## Screening crystals of space group Pmm2 by mean nearest-neighbour distance

The target is a mean nearest-neighbour distance of 2.64 Å, with a tolerance of 0.03 Å. We compute candidates from 9 crystals of space group Pmm2 one after the other, using r2SCAN+D3(BJ) in the unnamed code. Each candidate comes with a known mean atomic mass, as listed here:

| candidate | mean atomic mass (u) |
|---|---|
| AlGa2BAs4 | 59.6 |
| AlGa2BP4 | 37.6 |
| ZrHf4Ta3Si8 | 98.3 |
| AlGa2BN4 | 29.2 |
| In3SbAsP | 95.4 |
| Hf3TiO8 | 59.3 |
| CdSn5O6 | 66.8 |
| Hf4Ta3VSi8 | 95.8 |
| Nb2WMoS8 | 60.2 |

Earlier results indicate that, among crystals of space group Pmm2, the mean nearest-neighbour distance is mostly larger when the mean atomic mass is higher. We let this guide the search.

The search opens with AlGa2BN4. Its mean nearest-neighbour distance is 1.69 Å.

This is too low, so we take a crystal with a higher mean atomic mass next: Hf4Ta3VSi8, whose mean atomic mass is 95.8 u. It gives 2.59 Å.

Too low. Next comes ZrHf4Ta3Si8, with a higher mean atomic mass of 98.3 u. We obtain 2.63 Å.

With its value inside the tolerance around the target of 2.64 Å, this crystal completes the search after three runs.